Using VASP with r2SCAN, I searched for the biaxial strain in the (11-20) plane at which the mean nearest-neighbour distance of HfCo6Si2Ge4 (P-6m2) comes to 2.3465 Å, within 0.0040 Å. The runs are limited to the following settings: -2, -1, 0, +1 and +2 %.

First run at 0 %: 2.3903 Å.

The value so far is too high. Since stretching a crystal usually moves its atoms apart, the next run goes to −2 %, which gives 2.3476 Å. Good enough. The search ends here, after two runs in total.